### Finding the biaxial strain in the (001) plane that sets the density of NaZnAs (P4/nmm)

Task: find the biaxial strain in the (001) plane at which NaZnAs (P4/nmm) has a density of 4.627 g/cm³, within 0.007 g/cm³. The runs use LDA in SIESTA. The choice of setting is limited to 0, +0.75, +1.5 and +2.25 %.

The calculation at +1.5 % comes first. It gives 4.674 g/cm³. So far the value is too high. Since stretching a crystal usually lowers its density, we move to +2.25 %. The result is 4.628 g/cm³. This meets the target 4.627 g/cm³. No further runs are needed.